Task: among 8 crystals of space group I-4, find one with a minimum optical phonon frequency of 65.2 cm⁻¹ ± 3.0 cm⁻¹. Candidates are calculated one by one with PET-OMat-S+D3(BJ) in UPET. Values of bulk modulus for the candidates are known from earlier calculations and are given in the following table.

```
candidate,bulk modulus (GPa)
MgCdSn2P4,60.97
In5AsP4,61.66
Hg5Te4Se,39.56
Al4SeC2S,112.19
ZnCu2GeSe4,66.43
ZnAgPS4,39.35
LiGeBS4,46.10
MgCdGe2P4,70.61
```

In earlier results for crystals of space group I-4, the minimum optical phonon frequency is mostly higher where the bulk modulus is higher. This was taken as a guide for the search among crystals of space group I-4.

For Hg5Te4Se, taken first, the minimum optical phonon frequency is found to be 22.2 cm⁻¹. Below target, hence a candidate with a higher bulk modulus: In5AsP4 (bulk modulus 61.66 GPa) gives 66.7 cm⁻¹. Target reached by In5AsP4 (66.7 cm⁻¹). The search ends after two runs.